## Selection by ionisation energy among sheets that contain antimony

Which of 13 sheets that contain antimony has an ionisation energy of 6.2 eV, within 0.1 eV? To answer this, the ionisation energy is computed for each candidate in turn, with r2SCAN+rVV10 in VASP 6.6.1. These calculations used structures relaxed in advance with PBE+D3(BJ). Values of band gap from earlier calculations are available for all candidates and are given below.

| candidate | form | band gap (eV) |
|---|---|---|
| Bi2Sb2Te5Se | 2 layers | 0.52 |
| Bi5SbTe8Se | single layer | 1.05 |
| Bi2SbAsTe5Se | single layer | 0.72 |
| BiSb3Te6 | single layer | 1.00 |
| SbAsI6 | 2 layers | 2.19 |
| Bi3SbTe6 | single layer | 1.19 |
| Sb2TeSe2 | 2 layers | 0.61 |
| BiSbSe2I2 | 2 layers | 1.63 |
| BiSb3Te2Se4 | 2 layers | 0.68 |
| SbBrO | 2 layers | 1.86 |
| BiSb3Te5Se | 2 layers | 0.50 |
| Sb2Te2O | 2 layers | 0.52 |
| Sb2S2IBr | single layer | 2.08 |

Among sheets that contain antimony, earlier calculations indicate that those with a larger band gap generally also have a higher ionisation energy, and the selection was made on this basis. For the first candidate, Sb2S2IBr, the ionisation energy comes out as 5.9 eV. To raise the result, a candidate with a larger band gap is selected: SbAsI6 (2.19 eV), giving 6.2 eV. Its value lies within the tolerance, and it is thus the crystal sought.